# Selecting from crystals that contain phosphorus by density

There are 12 crystals that contain phosphorus to choose from. The aim is a density of 2.8 g/cm³, within 0.1 g/cm³. Candidates are calculated one after the other with PBEsol in VASP.

Each candidate is listed with its mean atomic mass, which is known beforehand.

```json
[
  {"candidate": "Al3In3P4N2 (P3m1)", "mean atomic mass (u)": 48.1},
  {"candidate": "Bi2Sb2P3I3 (Cm)", "mean atomic mass (u)": 113.5},
  {"candidate": "SrMn2P2 (P-3m1)", "mean atomic mass (u)": 51.9},
  {"candidate": "BaSr3Mg2P3Cl3 (Cm)", "mean atomic mass (u)": 54.0},
  {"candidate": "CuSnP2 (I-42d)", "mean atomic mass (u)": 61.1},
  {"candidate": "Al5Ga3As4P4 (Cm)", "mean atomic mass (u)": 48.0},
  {"candidate": "Cd3AsP (Cmme)", "mean atomic mass (u)": 88.6},
  {"candidate": "Sr2ZrHfP4 (Imma)", "mean atomic mass (u)": 71.1},
  {"candidate": "CrCoAsP (P3m1)", "mean atomic mass (u)": 54.2},
  {"candidate": "Ga2In2Sb3P (P3m1)", "mean atomic mass (u)": 95.7},
  {"candidate": "Na9Sb2P (Immm)", "mean atomic mass (u)": 40.1},
  {"candidate": "Zr2AuPO6 (P4/mmm)", "mean atomic mass (u)": 50.6}
]
```

We draw on earlier results for crystals that contain phosphorus. In these, a higher mean atomic mass usually comes with a higher density. The search is guided accordingly.

1. The first candidate is Al5Ga3As4P4. Its density comes out as 3.6 g/cm³.
2. The result lies above the target. We therefore turn to a crystal with a lower mean atomic mass: Na9Sb2P, at 40.1 u. Its value is 2.8 g/cm³.

This meets the target. The value for Na9Sb2P is 2.8 g/cm³, close enough to 2.8 g/cm³. The search took two runs.